**Target volume per atom among crystals that contain vanadium**

Among 8 crystals that contain vanadium, we search for one with a volume per atom of 18.579 Å³, within 0.200 Å³. Candidates are calculated one at a time with PBEsol in VASP.

Each candidate's mean atomic mass is already available, as listed below.

| candidate | structure | mean atomic mass (u) |
|---|---|---|
| ZrHf2TiVN5 | Imm2 | 61.70 |
| V3Sn | Pm-3n | 67.88 |
| TaVNi4 | Pmmn | 77.78 |
| NdV2PbO5 | P4/mmm | 59.26 |
| VMn3In2B4 | Cm | 48.86 |
| V3Te2Se | P-6m2 | 81.17 |
| NbV3O8 | C2/m | 31.14 |
| NbVAg6O8 | C2 | 57.44 |

Among crystals that contain vanadium, a higher mean atomic mass has mostly gone with a larger volume per atom in earlier results. The search uses this as a guide. The first candidate is NbVAg6O8, with a volume per atom of 14.391 Å³. This is too low, so a crystal with a higher mean atomic mass is next: V3Te2Se, at 81.17 u. It gives 18.631 Å³. This crystal satisfies the target within tolerance and is the one sought.